The task is to find, among 15 point defects in crystals that contain sulfur, one with a change in volume per atom of -1.7 % to within 0.1 %. I run PBE+D3(BJ) in VASP 6.6.1 for one candidate after another. From earlier calculations I already have the distance to the site's neighbours for every candidate:

| candidate | crystal structure | defect | mean distance to neighbours (Å) |
|---|---|---|---|
| WS2 | R3m | 14.3% V | 2.35 |
| HfSn2SeS5 | P3m1 | Sb-doped, cell of 36 atoms | 2.97 |
| Hf3Se2S4 | P-3m1 | Sb-doped, cell of 36 atoms | 2.93 |
| MoTeS | P3m1 | P-doped, cell of 36 atoms | 2.43 |
| W4Se5S3 | P3m1 | Br-doped, cell of 36 atoms | 2.63 |
| Pt2TeSeS2 | P3m1 | Cl-doped, cell of 24 atoms | 2.58 |
| In8Se7S | Pm | 6.25% Cd | 2.68 |
| TaWS4 | P-6m2 | Cr-doped, +1% biaxial strain in the (0001) plane, cell of 24 atoms | 2.37 |
| TiSnS4 | P-3m1 | Br-doped, −1.2% biaxial strain in the (0001) plane, cell of 24 atoms | 2.67 |
| ZrS2 | CdI2 type | Nb-doped, cell of 27 atoms | 2.48 |
| WMoS4 | P-6m2 | Sb-doped, +2% biaxial strain in the (0001) plane, cell of 24 atoms | 2.52 |
| TiSn2S6 | P-3m1 | Ta-doped, cell of 36 atoms | 2.48 |
| HfTiSe2S2 | P-3m1 | 12.5% Br | 2.70 |
| SnSeS | P3m1 | P-doped, cell of 27 atoms | 2.63 |
| TaMoS4 | Pmmn | As-doped, cell of 24 atoms | 2.61 |

I choose the next candidate using a trend seen earlier for point defects in crystals that contain sulfur: where the distance to the site's neighbours is larger, the change in volume per atom is mostly larger as well.

1. The first candidate is Sb-doped Hf3Se2S4, with a change in volume per atom of 0.4 %.
2. Too high, so I move to a smaller distance to the site's neighbours and pick In8Se7S with 6.25% Cd (2.68 Å). The result is -0.4 %.
3. That is too high, so I take a crystal with a smaller distance to the site's neighbours next: Sb-doped WMoS4, whose distance to the site's neighbours is 2.52 Å. It gives -0.3 %.
4. The result for Sb-doped WMoS4 moved away from the target, against the rule of thumb, so the distance to the site's neighbours is not all that counts. I continue the search. To bring the result down, we pick a crystal with a smaller distance to the site's neighbours, namely WS2 with 14.3% V (2.35 Å), and obtain -1.7 %.

The result lies within the tolerance, so this crystal is the one sought.